**Finding the pressure that gives ScInN2 (P4/mmm) the wanted lattice parameter a**

At which pressure does the lattice parameter a of ScInN2 (P4/mmm) come to 3.2585 Å, within 0.0010 Å? Calculations with SevenNet-0 in SevenNet answer this. You may choose from 0, 1.5, 3 and 4.5 GPa, and no other settings are possible.

At 4.5 GPa, the first run gives 3.2322 Å. So far the result is too low, and it is known that pressure usually shortens the lattice parameters. The search therefore continues with 1.5 GPa and obtains 3.2496 Å. A straight line through the last two runs reaches the target at about 0.0 GPa. The nearest available setting is 0 GPa, which gives 3.2587 Å. Since this is within the tolerance, no further runs are needed. In total the search took three runs.